Using PBEsol in VASP, we calculated the electron affinity for one candidate at a time in order to find which of 12 films with (11-20) faces reaches 4.41 eV within 0.06 eV. Values of band gap for each candidate, taken from earlier calculations, are listed below.

| candidate | crystal structure | film | band gap (eV) |
|---|---|---|---|
| Li3AgPCl(11-20) | R3m | 10.6 Å | 1.500 |
| MgZn2HgS4(11-20) | P3m1 | 9.8 Å | 1.780 |
| La2ScAlO6(11-20) | R-3 | 11.1 Å | 3.771 |
| Mg2Zn3S5(11-20) | R3m | 3.9 Å | 3.099 |
| Ga2In2AsP2N(11-20) | – | 8 Å, N at the surface | 0.957 |
| In2BAs3(11-20) | P3m1 | 4.0 Å | 1.423 |
| AlBP2(11-20) | P3m1 | 7.0 Å | 1.111 |
| In2AsN(11-20) | P3m1 | 3.9 Å | 1.385 |
| AlGaPN(11-20) | P3m1 | 8.6 Å | 1.069 |
| Al3In2As3P2(11-20) | R3m | 6.1 Å | 0.451 |
| AlTlAsP(11-20) | P3m1 | 8.2 Å | 0.969 |
| MnHgSeS(11-20) | P3m1 | 4.1 Å | 0.531 |

Among films with (11-20) faces, earlier results show that a larger band gap generally goes with a smaller electron affinity. This trend guided the choice of candidates.

For the first candidate, Al3In2As3P2(11-20), the calculation gave 4.91 eV.

To lower the value, a candidate with a larger band gap was selected. AlBP2(11-20), with 1.111 eV, gave 4.13 eV.

A straight line through the last two results places the target at a band gap of about 0.874 eV. Of the remaining candidates, Ga2In2AsP2N(11-20) (0.957 eV) comes closest, and it gave 4.27 eV.

The result lies below the target. The next candidate, MnHgSeS(11-20), has a smaller band gap (0.531 eV) and gave 4.42 eV.

This crystal thus satisfies the target of 4.41 eV and concludes the search.